Identification of a crystal with a prescribed elastic constant C13 among crystals that contain rubidium

Calculations with MACE-MPA-0 in MACE 0.3.16 are used to find, among 13 crystals that contain rubidium, a crystal whose elastic constant C13 equals 11 GPa to within 1 GPa. Only one candidate is calculated at a time. Values of volume per atom from earlier calculations are given below for all candidates.

| candidate | structure | volume per atom (Å³) |
|---|---|---|
| Rb3Cr2AgO8 | P-3m1 | 18.7 |
| RbKCd2O3 | R-3m | 30.3 |
| RbPt2S3 | R-3m | 25.3 |
| RbScFeN2 | P-4m2 | 19.7 |
| Rb6IClO2 | P4/mmm | 34.4 |
| RbCa4AsO3 | P-6m2 | 25.0 |
| RbKSn2O3 | R-3m | 24.5 |
| Rb2KTa3O9 | P3m1 | 13.5 |
| RbFe2Bi2 | I4/mmm | 25.6 |
| RbTiCuN2 | P-4m2 | 17.1 |
| RbScCdN2 | P-4m2 | 22.0 |
| RbLiSO4 | P6_3 | 15.8 |
| Rb5AuSb2 | R-3m | 41.5 |

Among crystals that contain rubidium, earlier results indicate that the elastic constant C13 is mostly lower where the volume per atom is larger. This trend was used in selecting candidates.

A first calculation is performed for RbFe2Bi2 and yields an elastic constant C13 of 29 GPa. As the value exceeds the target, a candidate with a larger volume per atom is chosen, namely Rb5AuSb2 (41.5 Å³), which yields 7 GPa. With the result below the target, Rb6IClO2 is selected next for its smaller volume per atom of 34.4 Å³. This yields 10 GPa. As this value lies within the tolerance of the target, the search among the crystals was concluded with this candidate.